For AlNi (CsCl type), the biaxial strain in the (111) plane is varied until the in-plane stress comes within 0.50 GPa of 4.89 GPa, with each setting calculated in GPAW at the PBE level. Runs are restricted to the settings -1.5, -0.75, +0.75 and +1.5 %.

The first run is made at +0.75 % and gives 2.64 GPa. So far the result is too low. It is known that more stretching needs more tensile stress. The search is therefore moved to +1.5 %, and 5.07 GPa is obtained. With this result inside the tolerance, the search is complete after two runs.